The search is among 14 crystals of two elements. The target is a melting point of 1877 K, within 70 K. Calculations are made singly, with r2SCAN in VASP 6.6.1. Melting was simulated with a machine-learned potential, and the result corrected to r2SCAN.

Earlier calculations give the following values of shear modulus for the candidates.

```
candidate     structure  shear modulus (GPa)
AlP         zinc blende                   52
Al2Au      antifluorite                   46
HgS            wurtzite                   15
HgTe        zinc blende                   14
MoB2           P6_3/mmc                  234
CdTe        zinc blende                   14
MoSi2            I4/mmm                  196
HfAl3        Cu3Au type                   73
BeNi          CsCl type                  105
SrS           rock salt                   35
BP          zinc blende                  175
HfAl3            I4/mmm                   94
AlRu          CsCl type                  118
CsBr          CsCl type                   10
```

For crystals of two elements, earlier results indicate that shear modulus and melting point mostly rise together. The candidates are chosen with this in mind.

First, HfAl3 (I4/mmm) is calculated. The result is 1780 K.

The result is too low. A higher shear modulus is therefore sought. BeNi is chosen (105 GPa), and it gives 1919 K.

This crystal meets the requirement. The search is finished after two runs.